Finding the biaxial strain in the (0001) plane at which MgZnO2 (P3m1) reaches a target minimum optical phonon frequency

This search varies the biaxial strain in the (0001) plane for MgZnO2 (P3m1) until its minimum optical phonon frequency comes within 1 cm⁻¹ of 145 cm⁻¹. Each run uses rigid-ion Morse in LAMMPS 22 Jul 2025. Runs are possible only at -1, 0, +1 and +2 %.

Starting at 0 %, the calculation returns 136 cm⁻¹. The result falls short of the target. With one run the direction is unknown, so the next run uses +2 %, which gives 155 cm⁻¹. A straight line through the last two runs reaches the target near +0.9 %. The nearest available setting is +1 %, which gives 145 cm⁻¹. With this result inside the tolerance, the search ends. It takes three runs in all.